## Searching among crystals of space group C2 for a crystal with a chosen minimum direct gap

Target for this search: a minimum direct gap of 0.43 eV, within 0.10 eV, among 12 crystals of space group C2. Candidates are calculated in turn with PBE+D3(BJ) in CP2K. Known values of mean atomic mass for the candidates are collected below.

\begin{tabular}{lr}
\hline
candidate & mean atomic mass (u) \\
\hline
Bi4S3O3 & 98.01 \\
GaB5Sb3N3 & 44.26 \\
SeS2 & 47.70 \\
SiGeO4 & 27.45 \\
AlB5As3N3 & 28.98 \\
InB5Sb3N3 & 48.01 \\
K2SnPbO3 & 64.59 \\
AlB5P3N3 & 18.00 \\
ZnCdP2S6 & 43.21 \\
AlB5Sb3N3 & 40.69 \\
SiO2 & 20.03 \\
AlPTe2S2 & 62.88 \\
\hline
\end{tabular}

Guiding the choice is a rule from earlier results for crystals of space group C2: as mean atomic mass rises, minimum direct gap mostly falls.

1. Starting with AlB5P3N3, the calculation gives 1.86 eV.
2. Since the result is too high, AlB5Sb3N3 is chosen next for its higher mean atomic mass of 40.69 u, and it gives 0.89 eV.
3. From the last two results, a straight line points to a mean atomic mass of about 51.45 u. Closest to that is InB5Sb3N3, with 48.01 u, which gives 0.61 eV.
4. Too high. Next is AlPTe2S2, whose mean atomic mass of 62.88 u is higher, with a result of 0.39 eV.

With this result the crystal that was looked for has been found.